## Computational search for a given minimum direct gap in crystals of space group R3 that contain oxygen

The minimum direct gap of 12 crystals of space group R3 that contain oxygen is computed candidate by candidate at the G0W0@PBE level in VASP 6.6.1 until a value of 3.27 eV within 0.20 eV is obtained. The crystal structures had been relaxed beforehand with r2SCAN. The candidates are listed below together with their known mean atomic masses.

| candidate | mean atomic mass (u) |
|---|---|
| ZnCdSi2O6 | 33.0 |
| GaIn3O6 | 51.0 |
| Cd2SiGeO6 | 42.2 |
| Na2BiSbO6 | 47.3 |
| MgCdGeSnO6 | 42.4 |
| AlGa3O6 | 33.2 |
| Sc3GaO6 | 30.1 |
| ZnCdSn2O6 | 51.1 |
| LaYScAlO6 | 39.6 |
| MgHfZnSnO6 | 48.3 |
| Ti2AlCuO6 | 28.2 |
| ScAl2GaO6 | 26.5 |

Among crystals of space group R3 that contain oxygen, a smaller minimum direct gap has mostly been found together with a higher mean atomic mass in earlier work. The selection is guided accordingly. Calculation of the first candidate, AlGa3O6, gives 5.60 eV. The result lies above the target, and the next candidate is therefore Na2BiSbO6, whose mean atomic mass is higher at 47.3 u. A value of 3.40 eV is obtained. With this value, the target of 3.27 eV is reached, and this crystal was taken as the answer after two runs.